To find the biaxial strain in the (0001) plane that gives Bi2Te3 (R-3m) a mean nearest-neighbour distance of 3.113 Å within 0.002 Å, I ran PBE+D3(BJ) calculations in VASP. Runs are possible only at -2, -1, 0, +1 and +2 %.

The first setting is 0 %. The result is 3.104 Å. The value so far is too low. Since stretching a crystal usually moves its atoms apart, the next run was +1 %, which gave 3.113 Å. The result is within the tolerance. The search is finished after two runs.